### Finding the pressure that gives CdAu2Pt2Ge (P-6m2) a chosen mean nearest-neighbour distance

We want the mean nearest-neighbour distance of CdAu2Pt2Ge (P-6m2) at 2.722 Å, within 0.001 Å. Calculations with PET-OMat-S in UPET tell us which pressure achieves this. The answer has to come from a fixed set of settings, because runs are possible only at 0, 1.5, 3 and 4.5 GPa.

A first calculation at 1.5 GPa gives 2.712 Å. The last value is too low, and pressure usually brings the atoms closer together. So we step to 0 GPa, where the calculation returns 2.722 Å. With this value inside the tolerance, the search is complete after two runs.